Using SevenNet 0.13.0 with SevenNet-l3i5, we go through 12 crystals of three elements, one at a time, to find a volume per atom of 20.1 Å³ within 0.8 Å³.

Here are the candidates together with their known mean atomic mass.

| candidate | mean atomic mass (u) |
|---|---|
| MgGeAs2 (R-3m) | 61.7 |
| Sn4Se3S (Imma) | 93.0 |
| Zr4HfO10 (Immm) | 46.9 |
| MgZn3O4 (R-3m) | 35.6 |
| Ba2CuS3 (P-6) | 72.4 |
| GeSe4C (C2) | 66.8 |
| AgIrW2 (Pmm2) | 166.9 |
| BaPtSb (P-6m2) | 151.4 |
| WMoO6 (P4/nmm) | 47.0 |
| Co2CuGe2 (Pmma) | 65.3 |
| ZnNiO2 (R-3m) | 39.0 |
| GaNi2Bi (Pmn2_1) | 99.0 |

In earlier results for crystals of three elements, mean atomic mass and volume per atom mostly rise together: a higher mean atomic mass tends to mean a larger volume per atom. The search begins with MgZn3O4, which gives 10.1 Å³. That is too low, so the next candidate should have a higher mean atomic mass: Sn4Se3S, with 93.0 u. It gives 27.1 Å³. A straight line through the last two results puts the target at a mean atomic mass of about 69.4 u. Of the crystals left, GeSe4C comes nearest, at 66.8 u, and gives 28.2 Å³. With GeSe4C, the result went the wrong way, so the mean atomic mass clearly is not the whole story. We keep searching. With the result above the target, the next choice is ZnNiO2, which has a lower mean atomic mass of 39.0 u. Its result is 9.8 Å³. From a straight line through the last two points, the target should sit at a mean atomic mass of about 54.6 u. MgGeAs2, at 61.7 u, is the closest one left and gives 20.4 Å³. This crystal is the one we were looking for, and the search stops here.